**Biaxial strain in the (0001) plane needed to reach a target volume per atom in TiSnSeS3 (P3m1)**

For TiSnSeS3 (P3m1), the question is which biaxial strain in the (0001) plane gives a volume per atom of 20.16 Å³, within 0.07 Å³. Calculations with PBE+D3(BJ), run in GPAW, are used to answer it. The runs were limited to -4.5, -3, -1.5 and 0 %, and any answer has to be chosen from among these settings.

A first calculation at 0 % yields 21.03 Å³.

Because stretching a crystal usually gives it more volume, a result that is too high tells us which side to search on. The next run uses -1.5 % and gives 20.60 Å³.

The last two results, joined by a straight line, reach the target at about -3.0 %. Taking the nearest available setting, -3 %, gives 20.16 Å³.

Since this lies within the tolerance, the search is finished.